The goal is a longitudinal speed of sound of 3.66 km/s for Ga2Au (antifluorite), within 0.06 km/s. We vary the share of Ga replaced by Al and calculate each setting with PET-OMAD-S in UPET 0.3.1. The workflow accepts only 0, 37.5, 50, 75 and 100 % as settings, so the answer has to come from this list.

Starting at 0 %, we obtain 3.17 km/s. We begin at the edge of the range and get a value that is too low. This leaves one direction open, so we continue with 50 % and obtain 3.68 km/s. That is within the tolerance, so no further runs are needed.